### Search among films that contain nitrogen for a set electron affinity

Search among 8 films that contain nitrogen for an electron affinity of 4.410 eV, tolerance 0.090 eV. Method: vdW-DF2 in SIESTA 5.4.2, one candidate per run. Structures were not relaxed in these runs. They had been relaxed earlier with PBE.

From earlier calculations, the band gap of every candidate is known. It is listed below.

| candidate | crystal structure | film | band gap (eV) |
|---|---|---|---|
| MgSiN2(010) | Pna2_1 | 16.2 Å | 3.069 |
| MgSnN2(11-20) | P3m1 | 3.5 Å | 1.266 |
| Sc5GaN6(100) | C2/m | 13.5 Å | 0.325 |
| ZnGeN2(11-20) | R3m | 9.7 Å | 0.275 |
| Ga2PN(11-20) | P3m1 | 3.6 Å | 2.174 |
| BN(10-10) | wurtzite | 6.6 Å | 4.418 |
| B2PN(11-20) | R3m | 7.3 Å | 0.615 |
| ScInN2(010) | C2/m | 6.5 Å | 0.359 |

Guide for the choice: among films that contain nitrogen, a larger band gap has mostly come with a smaller electron affinity in earlier results.

1. We start with BN(10-10). Result: 1.534 eV.
2. The result is below target. We move to a smaller band gap and pick B2PN(11-20) (0.615 eV). Result: 4.769 eV.
3. The last two results, on a straight line, point to a band gap of about 1.037 eV. MgSnN2(11-20) (1.266 eV) is nearest and gives 4.397 eV.

At 4.397 eV, MgSnN2(11-20) is close enough to 4.410 eV. The search ends after three runs.